Screening crystals that contain zinc for a chosen effective electron mass

This search covers 13 crystals that contain zinc. The target is an effective electron mass of 0.23 mₑ, within 0.01 mₑ, and each candidate gets its own PBEsol run in FLEUR. The table lists the minimum direct gap of each candidate from earlier calculations.

| candidate | structure | minimum direct gap (eV) |
|---|---|---|
| Zn2AsI | R3m | 0.298 |
| Zn3CdSe3S | R3m | 1.092 |
| K2ZnH4 | I4/mmm | 2.527 |
| CsKZnSe2 | P-4m2 | 1.081 |
| Mg4ZnCdO6 | P2/m | 2.540 |
| Mg4ZnCdO6 | P-3m1 | 2.213 |
| MgZn3Se4 | P3m1 | 1.395 |
| Zn2PI | R3m | 0.797 |
| MgZnO2 | P3m1 | 1.717 |
| ZnHgS2 | P3m1 | 0.382 |
| Mg2Zn2SeS3 | P3m1 | 1.956 |
| MgZnSe2 | P3m1 | 1.571 |
| ZnBeTe2 | P3m1 | 1.831 |

For crystals that contain zinc, those with a larger minimum direct gap mostly have a larger effective electron mass. We use this to choose the next candidate.

First candidate: MgZnSe2, with 0.13 mₑ. That falls short. A larger minimum direct gap should help, so we take Mg4ZnCdO6 (P-3m1) with 2.213 eV. It yields 0.36 mₑ. A straight line through the last two results puts the target at a minimum direct gap of about 1.850 eV. Of the remaining crystals, ZnBeTe2 comes nearest (1.831 eV). It gives 0.34 mₑ. Since the result is too high, the next candidate has a smaller minimum direct gap: MgZnO2, at 1.717 eV, giving 0.25 mₑ. Across four runs, the search did not reach its goal. The data and the guiding rule place the wanted minimum direct gap between 1.571 eV and 1.717 eV. There is no untried candidate in that interval. The nearest value was 0.25 mₑ, for MgZnO2.